Adjusting strain along [0001] under uniaxial stress to reach a set density for PtTe2 (CdI2 type)

r2SCAN+rVV10 calculations in VASP 6.6.1 are used to find at which strain along [0001] under uniaxial stress the density of PtTe2 (CdI2 type) equals 9.76 g/cm³, within 0.01 g/cm³. Calculations can be carried out only at the following settings: 0, +1, +2 and +3 %.

Starting at 0 %, the result is 9.94 g/cm³. So far the result is too high, and stretching a crystal usually lowers its density. This points to +2 % as the next setting, which yields 9.80 g/cm³. The last two runs, joined by a straight line, put the target near +2.6 %. +3 % is the closest available setting and gives 9.73 g/cm³. None of the available settings gives a result within the tolerance. The target of 9.76 g/cm³ falls between the results of the neighbouring settings +2 % and +3 %. +3 % is the closer of the two, with 9.73 g/cm³, and a straight line between both results meets the target at about +2.6 %.